Here we search for the pressure that gives SrTi2PbO6 (P4mm) a minimum direct gap of 2.108 eV, within 0.003 eV. Each run is a calculation with optB88-vdW in Quantum ESPRESSO 7.5. Keep in mind that the structures were first relaxed with PBE, and only then were the values calculated with another method. Only the settings 0, 2.5, 5 and 7.5 GPa can be used for the runs, so we have to pick from this list.

The calculation at 2.5 GPa comes first and gives 2.115 eV. We are above the target, and one run is not enough to know the direction. So the next run is at 5 GPa, and it gives 2.108 eV. We have hit the target of 2.108 eV closely enough, so no more runs are needed. In total the search took two runs.